Among 10 crystals that contain gallium, one with an elastic constant C11 of 131.5 GPa (within 6.0 GPa) is sought. Candidates are calculated one after the other with PBE in the unnamed code. The following table lists the previously calculated formation energy of each candidate.

```
candidate,structure,formation energy (eV/atom)
AlGaAg2Te4,I-4,-0.32
MgGa2Sb2,R-3m,-0.14
Sc3Ga5N8,P3m1,-0.83
Ga2CO,P3m1,-0.46
Al2GaSb2As,P3m1,-0.24
GaIn2SbAs2,P3m1,-0.19
Al3GaIn2P6,P3m1,-0.44
GaInAs2N4,P3m1,0.46
MgGa2As2,R-3m,-0.33
MgGa2P2,R-3m,-0.40
```

For crystals that contain gallium, earlier results show that a higher formation energy mostly goes with a lower elastic constant C11. This was used to guide the choice. Starting with MgGa2Sb2, a value of 81.1 GPa is found. The value is too low. A candidate with a lower formation energy, MgGa2P2 at -0.40 eV/atom, was calculated next and yields 132.6 GPa. This crystal is thus the one that was sought, found after two runs.